Searching crystals that contain lithium for the desired formation energy

This section follows a search through 10 crystals that contain lithium for a formation energy of -1.1122 eV/atom, with a tolerance of 0.0700 eV/atom, where each candidate was calculated in turn with MACE-MPA-0 in MACE.

Previous calculations supply the mean nearest-neighbour distance for all candidates, listed in the table that follows.

| candidate | mean nearest-neighbour distance (Å) |
|---|---|
| NaLi2S3 (Amm2) | 2.4227 |
| Li4ZnAg2Si (R3m) | 2.6278 |
| LiOsSn2O6 (Fm-3m) | 2.1039 |
| Li2FeOsN6 (R-3) | 1.9203 |
| LiZn2Ag (Heusler) | 2.7098 |
| Li5NCl2 (P2/m) | 2.1803 |
| Li9Sb2As (Cmcm) | 2.6189 |
| LiInAgPd (F-43m) | 2.8121 |
| NaLiCO3 (C2/m) | 1.6004 |
| LiTiO2 (R-3m) | 2.0900 |

Among crystals that contain lithium, a larger mean nearest-neighbour distance has mostly gone along with a higher formation energy in earlier results, which served as a guide in this search.

1. Li4ZnAg2Si is taken first, and its formation energy comes to -0.2436 eV/atom.
2. Being too high, the result leads to Li5NCl2, a candidate with a smaller mean nearest-neighbour distance of 2.1803 Å. Its calculation gives -1.1322 eV/atom.

Li5NCl2 meets the target with -1.1322 eV/atom, close to -1.1122 eV/atom, after two runs in all.